We determine, through calculations with PBEsol in CP2K 2026.2, the biaxial strain in the (001) plane at which the volume per atom of HfTi3O8 (C2/m) equals 11.04 Å³ within 0.01 Å³. Because the runs could be performed only at 0, +1.2, +2.4 and +3.6 %, the search for the wanted value is restricted to these settings.

A first calculation at +3.6 % gives 11.14 Å³. The value so far was too high. Because stretching a crystal usually gives it more volume, the next run used +2.4 %, which gave 11.04 Å³. This meets the target of 11.04 Å³ within the tolerance, and the search stops.